Finding a crystal with a given minimum direct gap among crystals of space group P-4

Which of 10 crystals of space group P-4 has a minimum direct gap of 5.0 eV, within 0.2 eV? I calculate the minimum direct gap with PBE in VASP 6.6.1, one candidate at a time. Earlier calculations provide the mean nearest-neighbour distance for all candidates, as follows.

| candidate | mean nearest-neighbour distance (Å) |
|---|---|
| Si3SnO8 | 1.661 |
| TiSi3O8 | 1.644 |
| Y4AlGa3N8 | 2.054 |
| AlGa3In4N8 | 2.013 |
| HfSi3O8 | 1.654 |
| NaLiI6O16 | 1.892 |
| Al5Ga3N8 | 1.916 |
| Si3GeO8 | 1.642 |
| Sc4AlGa3N8 | 2.002 |
| Na6AsPSe8 | 2.571 |

The choice follows what earlier results show for crystals of space group P-4, namely that the minimum direct gap tends to fall as the mean nearest-neighbour distance rises.

1. I start with AlGa3In4N8, which gives 0.5 eV.
2. Too low, so I move to a smaller mean nearest-neighbour distance and pick TiSi3O8 (1.644 Å). The result is 4.4 eV.
3. The result is below the target. Next is Si3GeO8, with a smaller mean nearest-neighbour distance of 1.642 Å, which gives 5.0 eV.

This is the crystal I was looking for, so the search ends here.